## Picking a crystal with a given band gap from crystals that contain aluminium

Using PBEsol0 in the unnamed plane-wave code, we calculate the band gap of 8 crystals that contain aluminium one by one until one comes within 0.070 eV of 4.043 eV. All geometries were relaxed with PBEsol beforehand.

Known mean atomic mass of the candidates:

| candidate | structure | mean atomic mass (u) |
|---|---|---|
| GaAlN2 | P3m1 | 31.2 |
| AlGa5N6 | R3 | 38.3 |
| Al2Ga3InN6 | P31m | 38.5 |
| AlCuS2 | I-42d | 38.7 |
| ScAlN2 | P4/mmm | 25.0 |
| InAlN2 | P4/mmm | 42.5 |
| AlInO3 | P6_3/mmc | 38.0 |
| Sc2Al2SiO8 | C2/m | 23.1 |

Earlier results for crystals that contain aluminium show that those with a higher mean atomic mass mostly have a smaller band gap. We use that to pick the next candidate.

Our first calculation is for AlGa5N6. The result is 4.234 eV. To bring the value down, we choose a crystal with a higher mean atomic mass, namely AlCuS2 (38.7 u). The result is 3.724 eV. Too low, so the next candidate should have a lower mean atomic mass. We take Al2Ga3InN6 (38.5 u) and get 4.016 eV. This is close enough to the target of 4.043 eV, so the search ends with this crystal after three runs.